### Locating a chosen minimum direct gap among crystals that contain oxygen

This section searches 10 crystals that contain oxygen for a crystal with a minimum direct gap of 3.20 eV, to within 0.20 eV. Each candidate in turn is calculated in VASP 6.6.1 with DD-r2SCANH. Geometries were taken from an earlier relaxation with r2SCAN.

As a guide, the known mean atomic mass of each candidate is collected in the table that follows.

```
candidate           mean atomic mass (u)
Na3Y2ScO6 (C2/m)                      32
RbAlC2O6 (R-3)                        23
Ca6GeO8 (Fm-3m)                       29
HfCdO3 (I4/mcm)                       68
SnO2 (Fd-3m)                          50
MgO (rock salt)                       20
Ba2ZrTiO6 (P4/mmm)                    51
Sr6GeO8 (Fm-3m)                       48
Y2O3 (P-3m1)                          45
LiNbO3 (R-3)                          30
```

In the search that follows, one guide is the trend seen earlier for crystals that contain oxygen: where the mean atomic mass is higher, the minimum direct gap is mostly smaller.

Calculated first, LiNbO3 has a minimum direct gap of 6.51 eV.

Being too high, the value points to a higher mean atomic mass. Accordingly, Ba2ZrTiO6 (51 u) is calculated next, giving 3.85 eV.

Above the target as it is, this result calls for a crystal with a higher mean atomic mass. The choice falls on HfCdO3, with 68 u, which gives 3.08 eV.

The crystal sought is therefore this one, found within the tolerance of the target after three runs.